Picking one of the crystals that contain silicon by its minimum optical phonon frequency

Among 11 crystals that contain silicon, we looked for one with a minimum optical phonon frequency of 168.97 cm⁻¹, within 4.00 cm⁻¹. The minimum optical phonon frequency was calculated with HSE06 in VASP, candidate by candidate.

The volume per atom of every candidate was already known from earlier calculations. Here they are.

\begin{tabular}{lr}
\hline
candidate & volume per atom (Å³) \\
\hline
SiGe (P-6m2) & 21.3 \\
SiC (P-3m1) & 10.6 \\
SiO2 (I-42d) & 15.5 \\
InSiCN (P3m1) & 12.5 \\
SrGaSiH (P3m1) & 18.8 \\
SiSn (P-3m1) & 27.0 \\
HfSiO4 (I4\_1/amd) & 10.7 \\
ZnSiN2 (R-3m) & 8.5 \\
SiPbO3 (cubic perovskite) & 10.1 \\
TaIrSi (half-Heusler) & 17.1 \\
SiGe (P3m1) & 21.3 \\
\hline
\end{tabular}

Among crystals that contain silicon, a larger volume per atom had mostly gone with a lower minimum optical phonon frequency in earlier results. We used this to choose. SiSn was calculated first. The minimum optical phonon frequency was 49.66 cm⁻¹. The value fell short, so we moved to a smaller volume per atom. InSiCN, at 12.5 Å³, gave 166.17 cm⁻¹. This was the crystal we were looking for. The search stopped.